Which of 8 crystals of space group P4mm that contain ruthenium has a Young's modulus of 242.4 GPa, within 6.0 GPa? To find out, the Young's modulus is calculated with PET-OMat-S in UPET, one candidate at a time. Earlier calculations give the formation energy of each candidate, as listed below.

| candidate | formation energy (eV/atom) |
|---|---|
| Ru4BiP | 0.246 |
| AlRhRuW | -0.476 |
| NbCuRhRu | -0.185 |
| Ru4SbP | 0.018 |
| NbGaRhRu | -0.429 |
| Ru4AsP | -0.110 |
| Ti2Ta2NiRu5 | -0.405 |
| CrInCuRu | 0.337 |

A pattern from earlier results for crystals of space group P4mm that contain ruthenium helps here: those whose formation energy is higher mostly have a Young's modulus that is lower. The search starts with NbCuRhRu, whose Young's modulus turns out to be 191.8 GPa. The result lies below the target. We move to a crystal with a lower formation energy, Ti2Ta2NiRu5 (-0.405 eV/atom), and get 242.5 GPa. This crystal meets the target, and the search stops here.